We want the density of MnFeNi2 (Pmmm) to come to 8.82 g/cm³, within 0.02 g/cm³, and ask which biaxial strain in the (001) plane achieves this. The answer comes from PBEsol calculations in VASP 6.6.1. The choice is restricted to 0, +0.8, +1.6 and +2.4 %, since these are the only settings at which a run can be made.

Starting at +2.4 %, we find 8.58 g/cm³.

So far the value is too low. Physics gives a clear hint here: stretching a crystal usually lowers its density. Following that hint, we move to +0.8 % and obtain 8.81 g/cm³. This meets the tolerance, and no further runs are needed.